At what pressure does the volume per atom of GaAlSb2 (P-4m2) come to 26.27 Å³, within 0.10 Å³? Calculations with PBEsol+D3(BJ) in GPAW provide the answer. Only a fixed set of settings could be run, namely 0, 2, 4 and 6 GPa.

My first calculation was made at 0 GPa and gave 27.97 Å³. It is known that pressure lowers the volume per atom. Because the current value was too high, this pointed to 2 GPa as the next setting, and the run there gave 27.09 Å³. A linear estimate from the last two results puts the target near 3.9 GPa. I used the closest available setting, 4 GPa, which gave 26.34 Å³. This falls within the tolerance, and the search was complete.